Which of 10 sheets that contain oxygen has an effective hole mass of 1.846 mₑ, within 0.050 mₑ? The effective hole mass is calculated for one candidate at a time. The calculations use rev-vdW-DF2 in Quantum ESPRESSO.

We start from known values. Earlier calculations give the band gap of all candidates, listed here.

```
candidate          form  band gap (eV)
LiSbO2         3 layers            1.0
As3H5O10   single layer            3.3
GeSiO3         2 layers            3.2
BiIO       single layer            1.5
PbC2O4         2 layers            2.9
Tl4O3          2 layers            1.0
Hg2MoO4        2 layers            2.0
WMo3O12    single layer            1.1
PdSeO3         2 layers            1.0
V2Sn3O8        2 layers            2.1
```

Earlier results cover sheets that contain oxygen. In them, the effective hole mass is mostly larger where the band gap is larger. This helps decide which candidate to try.

Start with Hg2MoO4. The calculation gives 0.898 mₑ.

Too low. The next candidate needs a larger band gap. That is PbC2O4, at 2.9 eV. Its result is 1.895 mₑ.

The value lies within the tolerance. The crystal we wanted has been found.